Progress on finding a wanted minimum direct gap among crystals of space group C2/m

We calculate the minimum direct gap of 11 crystals of space group C2/m one by one with HSE06@PBE in GPAW 26.7.0 until one reaches 1.32 eV within 0.20 eV. We relax the crystal structures with PBE before these calculations. Below, we list the mean atomic mass of each candidate, available before the search.

```
candidate   mean atomic mass (u)
Pb6Te5O                   158.10
Bi4AsBrO4                 105.47
Si3CO8                     18.69
GePb5Se2S4                116.23
Zn2P2O7                    27.70
K4LiInF8                   30.72
Cs4KF5                     66.57
K4NaCl5                    35.66
LiNbO3                     29.57
Cs2PdI2F4                  78.00
CsRbLi4Br6                 60.46
```

The choice follows a trend from earlier results for crystals of space group C2/m: where the mean atomic mass is higher, the minimum direct gap is mostly smaller. First we calculate K4NaCl5 and obtain 6.29 eV. To bring the value down, we take GePb5Se2S4, a crystal with a higher mean atomic mass of 116.23 u. The result is 0.74 eV. By linear estimate from the last two results, the target lies near a mean atomic mass of 107.81 u. The closest remaining candidate, Bi4AsBrO4 at 105.47 u, gives 0.82 eV. We are below the target and move to a lower mean atomic mass: Cs2PdI2F4, at 78.00 u, yields 1.35 eV. With this result the crystal matches 1.32 eV, and the search stops after four runs.